We look for the pressure that gives H3C4S3N (P2_1/c) a minimum direct gap of 0.795 eV, within 0.010 eV, using r2SCAN+D3(BJ) calculations in the unnamed code. For this exercise, the available settings are limited to 0, 0.5, 1 and 2 GPa.

Starting at 1 GPa, the result is 0.730 eV. At this point the result is too low, but one run cannot show the direction. A second run at 0.5 GPa yields 0.789 eV. With this, the result is within the tolerance and we stop after two runs.